### Finding a wanted volume per atom among crystals of space group I4mm

Here we go through 12 crystals of space group I4mm, calculating the volume per atom of one at a time with PBEsol in VASP, until one reaches 15.02 Å³ within 0.60 Å³.

Below, each candidate is shown with its mean atomic mass, which is known beforehand.

```
candidate   mean atomic mass (u)
HfVRuN3                    62.09
BaHfFeO4                   62.24
CaCuPbO4                   53.55
HfTiPb3O7                  80.00
K4Li4Te3S                  49.92
K2SnI4BrCl                 91.10
Mg2CdSnO4                  42.97
SmInRh2Bi                 136.00
LaAlPbO4                   62.44
Cu2Au2BiSb                141.96
SnP                        74.84
NaLi2CuO2                  22.07
```

The choice is guided by a trend seen in earlier results for crystals of space group I4mm: a higher mean atomic mass mostly means a larger volume per atom.

For CaCuPbO4, the first candidate, the volume per atom is 12.06 Å³. We need a higher value, so we choose LaAlPbO4 with its higher mean atomic mass of 62.44 u. It gives 12.77 Å³. A straight line through the last two results puts the target at a mean atomic mass of about 90.61 u. Of the crystals left, K2SnI4BrCl comes nearest, at 91.10 u, and gives 37.50 Å³. The result is above the target. Next is SnP, with a lower mean atomic mass of 74.84 u, which gives 21.63 Å³. We did not find the crystal we were looking for. The results and the guiding rule narrow the mean atomic mass down to the range from 62.44 u to 74.84 u, yet no untried candidate on our list sits inside it. Of everything computed, LaAlPbO4's value of 12.77 Å³ came closest.